Log: mean nearest-neighbour distance of MnB2 (P6/mmm) as a function of shear strain between [11-20] and [0001]

I am searching for the shear strain between [11-20] and [0001] that brings the mean nearest-neighbour distance of MnB2 (P6/mmm) to 1.888 Å, within 0.001 Å. Each run is a PBE calculation in VASP 6.6.1. The settings open to me are 0, +2.25, +4.5 and +6.75 %, and nothing else.

At 0 % the result is 1.903 Å.

My starting point was already at the end of the range, and the result there was too high. That leaves only one direction to go, so the next run was +4.5 %, which gave 1.888 Å.

This is within tolerance, so the search ends after two runs.